The aim is to determine the share of Rb replaced by Cs for which RbH (rock salt) attains a density of 2.79 g/cm³, within a tolerance of 0.04 g/cm³. The calculations are carried out in Quantum ESPRESSO with PBEsol. Calculations are available only at the following settings: 0, 25, 50, 75 and 100 %.

The initial setting is 25 %, and the corresponding result is 2.98 g/cm³.

As the result exceeds the target and the direction of change is not yet known, a further run follows at 50 %, giving 3.20 g/cm³.

From the last two runs, a linear estimate puts the target at about 3 %. Of the settings available, 0 % lies closest, and there the result is 2.76 g/cm³.

This lies within the tolerance around the target of 2.79 g/cm³, and the search ends after three runs.

For reference, all runs are summarised below in chronological order.

\begin{tabular}{lr}
\hline
share replaced (\%) & density (g/cm³) \\
\hline
25 & 2.98 \\
50 & 3.20 \\
0 & 2.76 \\
\hline
\end{tabular}